Screening crystals of four elements for a given formation energy

This section searches 11 crystals of four elements for one with a formation energy of -1.9818 eV/atom within 0.1000 eV/atom. Each candidate's formation energy is calculated in turn with PBE, using CP2K.

Earlier calculations give the following values of volume per atom for the candidates.

| candidate | structure | volume per atom (Å³) |
|---|---|---|
| Ba2TiRuO6 | Fm-3m | 13.3 |
| ZrCoNiSi2 | I-4m2 | 13.8 |
| CaZnAsI | R3m | 31.1 |
| GaIn2Sb2P | Imm2 | 31.1 |
| SrHfMoO6 | F-43m | 14.2 |
| BaSn2PbO6 | P4/mmm | 14.7 |
| Ga2InBAs4 | P3m1 | 22.8 |
| Cs2Cd3P2Se | P6/mmm | 56.0 |
| NbRuW2O8 | Cmmm | 11.3 |
| MgZnSi2O6 | R3 | 9.3 |
| Y2InPdSi4 | P4/mmm | 18.9 |

Previous results show a tendency, within crystals of four elements, for a larger volume per atom to go with a higher formation energy. This informs the order in which candidates are examined. MgZnSi2O6 is taken first, and its formation energy is -2.3687 eV/atom. This is too low, so a crystal with a larger volume per atom comes next: BaSn2PbO6, whose volume per atom is 14.7 Å³. It gives -1.6246 eV/atom. Drawing a straight line through the two latest results gives a volume per atom of about 12.1 Å³. NbRuW2O8, with 11.3 Å³, is the nearest of those remaining and gives -1.9426 eV/atom. The result is within tolerance of the target, which identifies this as the crystal sought.